For GaInP2 (P-4m2), the biaxial strain in the (001) plane was sought at which the calculated strain normal to the plane equals 2.434 % within 0.200 %. All runs used PBEsol in VASP. At -2.4, -1.2, +1.2 and +2.4 %, and at no other setting, runs could be performed.

The first run, at -1.2 %, gives 1.183 %. The value obtained so far is too low. Since a crystal that is stretched in a plane usually gets thinner across it, the next run uses -2.4 %, which gives 2.350 %. With this value inside the tolerance, the search is complete.